### Search over biaxial strain in the (110) plane for a target density of ZrHf3O8 (P-4m2)

Calculations with LDA in VASP are used to find the biaxial strain in the (110) plane at which the density of ZrHf3O8 (P-4m2) comes to 9.73 g/cm³, within 0.02 g/cm³. Only the settings -0.8, 0, +0.8 and +1.6 % are available for the runs.

A first run was made at 0 %, giving 9.86 g/cm³. The value obtained so far is too high. Since stretching a crystal usually lowers its density, the next run is made with +1.6 %, which gives 9.61 g/cm³. The linear estimate based on the last two runs is about +0.83 %. Since +0.8 % is the nearest available setting, it was chosen, giving 9.73 g/cm³. The tolerance is met, so the search is ended here.